This entry searches 10 crystals of space group P-3m1 that contain carbon for a Drude plasma energy of 4.0 eV within 0.1 eV, calculating one candidate at a time by PBEsol in VASP. The Fermi velocity of each candidate is known from earlier calculations and is listed below.

```
candidate  mean Fermi velocity (×10⁵ m/s)
HfNbC2                               5.29
TaMoC2                               3.94
Sc2C                                 2.17
ZrNbC2                               5.03
Zr2BC                                5.16
TiMoC2                               3.07
TiNbC2                               4.77
TaVC2                                3.39
WMoC2                                3.61
Zr2CN                                4.87
```

For crystals of space group P-3m1 that contain carbon, earlier results show that a higher Drude plasma energy mostly comes with a higher Fermi velocity. This guides my choice among the candidates.

Sc2C comes first and gives 2.8 eV. Since the result lies below the target, I choose a candidate with a higher Fermi velocity. It is TaMoC2 (3.94 ×10⁵ m/s), and the result is 5.0 eV. A straight line through the last two results puts the target at a Fermi velocity of about 3.14 ×10⁵ m/s. Of the candidates left, TiMoC2 comes nearest with 3.07 ×10⁵ m/s, and it gives 4.0 eV. This crystal meets the target of 4.0 eV, so the search ends here.